At which pressure does the band gap of CsPbBr3 (cubic perovskite) come to 1.463 eV, within 0.020 eV? The following runs with PBE in VASP settle this. In this workflow the setting can take the values 0, 0.5, 1 and 2 GPa and nothing in between.

We start at 1 GPa and obtain 1.619 eV. The result lies above the target. A second run at 0 GPa is needed to find the direction, and it gives 1.792 eV.

Drawing a straight line through the last two results, we expect the target near 1.90 GPa. We run the closest available setting, 2 GPa, and get 1.455 eV. That is close enough to 1.463 eV to fall within the tolerance, and the search stops after three runs.